**Finding a given ionisation energy among films with (110) faces**

Which of 9 films with (110) faces has an ionisation energy of 5.235 eV, within 0.100 eV? The ionisation energy is calculated with HSE03 in VASP 6.6.1, one candidate at a time. The geometries used here were relaxed with PBE first. The table lists the band gap of each candidate from earlier calculations.

| candidate | crystal structure | film | band gap (eV) |
|---|---|---|---|
| TiS2(110) | Pca2_1 | 12.7 Å | 1.2 |
| Li3As(110) | Fm-3m | 15.2 Å | 1.6 |
| InSb(110) | zinc blende | 18.8 Å | 0.6 |
| Mg4SnPb(110) | – | 10 Å, Sn at the surface | 0.3 |
| CdBiS2Br(110) | C2/m | 7.8 Å | 2.7 |
| YScN2(110) | P4/mmm | 9.5 Å | 0.9 |
| ZnGeP2(110) | I-42d | 3.9 Å | 1.8 |
| MgO(110) | rock salt | 4.5 Å | 2.3 |
| GePbSe2(110) | P4/mmm | 9.0 Å | 0.9 |

Earlier work on films with (110) faces links band gap to ionisation energy. A larger band gap mostly comes with a higher ionisation energy. The choice of candidates follows this.

First comes GePbSe2(110). The calculated ionisation energy is 4.734 eV.

Since the result is too low, the next choice is Li3As(110), with a larger band gap of 1.6 eV. The calculation gives 4.267 eV.

The result for Li3As(110) moved away from the target, against the rule of thumb. So the band gap is not all that counts. The search continues. Since the result is too low, the next choice is MgO(110), with a larger band gap of 2.3 eV. The calculation gives 5.275 eV.

This crystal meets the target. No further candidates are needed.